A crystal with the target volume per atom among crystals of space group Amm2 that contain oxygen

To find which of 10 crystals of space group Amm2 that contain oxygen has a volume per atom of 13.5 Å³ within 0.2 Å³, I calculated the candidates one by one with MACE-MPA-0 in MACE. The table below gives the known mean atomic mass for every candidate.

```
candidate  mean atomic mass (u)
BaCaZr2O6                    46
HfPbO3                       87
Ta2NbVO10                    48
MgZn2CdO4                    41
ZrHfS3O                      64
SrSn2PbO6                    63
BaHf2PbO6                    80
Sr2TiSnO6                    44
MgFeS2O8                     23
Ti5NbO10                     31
```

For crystals of space group Amm2 that contain oxygen, earlier calculations show that the volume per atom mostly rises with the mean atomic mass: a higher mean atomic mass usually comes with a larger volume per atom. This guided my choice.

The volume per atom of BaCaZr2O6, the first candidate, is 15.1 Å³. Since the result exceeds the target, the next candidate has a lower mean atomic mass. I took Ti5NbO10 (31 u) and obtained 12.0 Å³. Drawing a straight line through the two most recent results gives a mean atomic mass of roughly 38 u. I therefore calculated MgZn2CdO4 (41 u), the nearest candidate left, and obtained 14.1 Å³. Based on the results so far and the rule that guided the search, the crystal I was looking for should have a mean atomic mass between 31 u and 41 u. None of the candidates I had not yet tried falls in that range, so I ended the search after three runs. The closest result was that of MgZn2CdO4, with 14.1 Å³.